**Crystals that contain zirconium: selection by transverse speed of sound**

For 16 crystals that contain zirconium, the question is which one reaches a transverse speed of sound of 2.82 km/s within 0.08 km/s. One candidate after another is calculated with SevenNet-0, using SevenNet.

The table below gives the mean atomic mass of each candidate, which is available in advance.

| candidate | mean atomic mass (u) |
|---|---|
| ZrSiN2O (Cm) | 33 |
| Zr3GeO8 (Pmmm) | 40 |
| ZrWC2 (P-6m2) | 75 |
| ZrSiC2 (Cm) | 36 |
| ErZrHf2 (Pmm2) | 154 |
| ZrAlC2 (R-3m) | 36 |
| BaZrAl2O6 (P4/mmm) | 38 |
| ZrVN2 (P-6m2) | 43 |
| Zr3HfN4 (Pm-3m) | 64 |
| ZrHfNbN3 (P3m1) | 67 |
| Zr2TaWSi4 (Pm) | 82 |
| ZrTaCN (R-3m) | 75 |
| ZrWC (P3m1) | 96 |
| ZrHf3N4 (Imm2) | 85 |
| Sr2ZrTaO6 (P4/mmm) | 54 |
| Zr3Ni2RuSi3 (P3m1) | 64 |

For crystals that contain zirconium, earlier results indicate that the transverse speed of sound is mostly lower where the mean atomic mass is higher. This trend guides the choice.

The first candidate is ZrAlC2, with a calculated transverse speed of sound of 4.57 km/s.

Too high a result leads to ZrWC, a candidate with a higher mean atomic mass (96 u). The calculation gives 2.48 km/s.

A linear estimate puts the target at a mean atomic mass of about 86 u. Of the remaining crystals, ZrHf3N4 is nearest, at 85 u, and it yields 3.00 km/s.

The search ended without a match. Based on the results gathered and the rule that guided the search, the wanted crystal was expected to have a mean atomic mass between 85 u and 96 u, yet none of the untried candidates fell within that range. The closest result was that of ZrHf3N4, at 3.00 km/s.